The question was which of 12 crystals that contain hydrogen has a density of 4.8 g/cm³, to within 0.3 g/cm³. I calculated the density for one candidate at a time with r2SCAN in VASP.

The mean atomic mass of every candidate is already known and is listed below.

```
candidate	structure	mean atomic mass (u)
LiAg3Pd2H4	Amm2	54.74
HfH2	fluorite	60.17
CoHO2	Cmcm	22.98
Rb3NaH4	Pmmm	35.43
CaH2CClO3	C2/m	17.19
LaYH6O6	P-6	23.56
HgHF	P4/nmm	73.53
CaPdH3	cubic perovskite	29.90
ZnH2SO5	P-1	19.94
Na2InH4ClO4	P4/nmm	22.02
CsHF2	I4/mcm	42.98
CsKHfH6O6	R3	30.17
```

Among crystals that contain hydrogen, a higher mean atomic mass usually goes with a higher density, at least in earlier results. That steered which candidates I picked. First up was CaH2CClO3, at 2.4 g/cm³. Since the result is below the target, I picked CaPdH3, whose mean atomic mass is higher, at 29.90 u. It came out at 4.9 g/cm³. This crystal fits the target, so no further candidates needed checking.